The search varies the pressure until the change in volume per atom of GeTe (R3m) matches −2.863 % within 0.300 %, using r2SCAN in GPAW. Only the settings 1, 2, 3 and 4 GPa are available for this search.

The initial setting is 4 GPa, and the result is −8.917 %.

The opening run takes the outermost setting and falls short of the target. No setting lies further out, so the next candidate is 3 GPa. It gives −7.205 %.

The last two runs, joined by a straight line, point to about 0.5 GPa. The search takes 1 GPa, the nearest available, and obtains −2.920 %.

This lies within the tolerance, so the search stops here.